**Finding the strain along [001] under uniaxial stress that gives Sr2HfTiO6 (Fm-3m) a set density**

At which strain along [001] under uniaxial stress does the density of Sr2HfTiO6 (Fm-3m) come to 6.36 g/cm³? We accept results within 0.01 g/cm³. The calculations use PBE in VASP. Only the following settings are possible for the runs: -3.6, -2.4, -1.2 and 0 %.

At 0 %, the first run gives 6.27 g/cm³. The result was too low, so the setting had to change. From physics, stretching a crystal usually lowers its density. This points to −1.2 %, which gave 6.32 g/cm³. The last two runs give a linear estimate of about −2.2 %. The nearest available setting is −2.4 %. It gives 6.36 g/cm³. That is close enough to the target of 6.36 g/cm³. The search stops here.